## Finding a crystal with a given formation energy among crystals of space group I4/mcm

In this example we search 10 crystals of space group I4/mcm for a formation energy of -0.4764 eV/atom, allowing 0.1000 eV/atom, and we calculate the formation energy of one candidate at a time with PBE in the unnamed plane-wave code.

From earlier calculations we already know the volume per atom of each candidate, as listed in the following table.

| candidate | volume per atom (Å³) |
|---|---|
| In2Ag | 23.39 |
| YAlO3 | 10.30 |
| LaAlO3 | 11.15 |
| Na2Ga | 27.83 |
| InRuSn4 | 23.97 |
| Na2Au | 25.77 |
| LuScO3 | 12.38 |
| ScBiO3 | 13.31 |
| HgPbS2 | 23.55 |
| ScAlO3 | 9.61 |

Earlier results for crystals of space group I4/mcm show that those with a larger volume per atom mostly have a higher formation energy, and this guides our choice among the candidates.

For the first candidate, InRuSn4, the formation energy comes to -0.0194 eV/atom. This is too high, so a crystal with a smaller volume per atom is chosen next: In2Ag, with a volume per atom of 23.39 Å³. It gives -0.0312 eV/atom. As the last result is too high, we pick ScBiO3, whose volume per atom of 13.31 Å³ is smaller, and find -2.2055 eV/atom. So the search comes to an end without finding the crystal. If the guiding rule holds, its volume per atom ought to lie between 13.31 Å³ and 23.39 Å³, and the results gathered so far agree with that, but no candidate we have not yet tried has a volume per atom in this range. The closest value we obtained was -0.0312 eV/atom, for In2Ag.